Among 16 crystals of space group Cm that contain selenium, one with a formation energy of −0.188 eV/atom, to within 0.040 eV/atom, is sought. Each candidate is calculated in turn with SevenNet-l3i5+D3(BJ) in SevenNet 0.13.0. Earlier calculations provide the volume per atom of all candidates. They are listed here.

```
candidate	volume per atom (Å³)
W3MoSe2S6	17.8
HfSn2Se4S2	24.4
Mg4TeSe3	27.5
Zn3CdHg2Se6	25.9
Bi2Sb2Te5Se	31.8
Al2GaIn3Se4S2	26.0
W4Se7S	19.4
GaIn3Se3S	27.7
In6TeSe2S3	29.2
Al6TeSe2S3	24.4
Hf2SnSe4S2	23.9
Mg7HgSe2S6	23.6
Bi2Sb4Te8Se	31.6
SnSeS	24.5
Bi2Sb2TeSe3S2	27.3
Ga6TeSe2S3	24.2
```

The choice among crystals of space group Cm that contain selenium is guided by earlier results. Within crystals of space group Cm that contain selenium, a larger volume per atom mostly comes with a higher formation energy.

1. The search starts with Mg4TeSe3, which gives −1.110 eV/atom.
2. With the value too low, the next candidate is Bi2Sb2Te5Se, with a larger volume per atom (31.8 Å³). It yields −0.207 eV/atom.

The search ends with this crystal, which meets the target of −0.188 eV/atom after two runs.